At which strain along [010] under uniaxial stress does the density of Pb8Te7Se (C2/m) come to 7.91 g/cm³, within 0.01 g/cm³? We find out with PBE in VASP. Our data set gives results at -1.6, -0.8, 0, +0.8 and +1.6 % only.

The search starts at 0 %, with a result of 7.86 g/cm³. Here stretching a crystal usually lowers its density. Our result is too low, so −1.6 % is the sensible next step. It yields 7.91 g/cm³. This meets the target of 7.91 g/cm³. The search ends.